To find the share of Ni replaced by Pt that brings the mean nearest-neighbour distance of Ni8Si7Ge (Pm) to 2.406 Å, within a tolerance of 0.007 Å, a sequence of PET-OMat-S calculations was run with UPET. Only the settings 0, 37.5, 62.5, 87.5 and 100 % are accessible to the calculations, which restricts the comparison to these points.

The first run, at 62.5 %, gives 2.378 Å.

The first value undershoots, and to learn which way to proceed a run at 37.5 % is added, which gives 2.348 Å.

Linear estimation from the two most recent results places the target near 86 %. The closest setting on offer is 87.5 %, where the result is 2.409 Å.

This value is within the tolerance of the target, so no further runs were needed, and the search was complete after three runs.

All of the runs mentioned in this section appear in the table below, listed in the order they were performed.

```
share replaced (%)  mean nearest-neighbour distance (Å)
62.5                                              2.378
37.5                                              2.348
87.5                                              2.409
```